### How the share of Te replaced by Se is chosen to give Bi2Te3 (R-3m) a wanted mean nearest-neighbour distance

At which share of Te replaced by Se does the mean nearest-neighbour distance of Bi2Te3 (R-3m) come to 2.93 Å, within 0.01 Å? This is found out here by a series of calculations with PET-MAD-S 1.6+D3(BJ), carried out in UPET 0.3.1. Runs are restricted to a fixed set of settings, namely 0, 16.7, 50, 83.3 and 100 %.

To begin with, a calculation is made at 50 %. It gives 2.99 Å. Here the result lies too high. To find out which way to go, a second run is needed, and it is made at 16.7 %. A value of 3.05 Å is obtained. The next setting is found with a straight line through the last two runs, which meets the target at about 83 %. At 83.3 %, the nearest setting available, a value of 2.93 Å is obtained. The result is close enough to the target, 2.93 Å, and no further runs are needed. In total, three runs were made.